This search looks for the thickness of a film with (11-20) faces that gives AlInSbP (R3m) a mean nearest-neighbour distance of 2.4375 Å, within 0.0020 Å. Each run is a calculation with PBEsol in GPAW. Runs were possible at a fixed set of values, namely 4.3, 6.4, 8.5 and 10.7 Å.

A first run at 10.7 Å returns 2.4688 Å. The first result, from an end of the range, was too high. All remaining settings lie on one side of it. The next choice is 8.5 Å. That run returns 2.4687 Å. The last step went the right way, but not far enough. The next run goes further, to 6.4 Å, and gives 2.4685 Å. Right direction, not far enough. The search continues at 4.3 Å, which yields 2.4385 Å. This meets the target closely enough, and the search ends.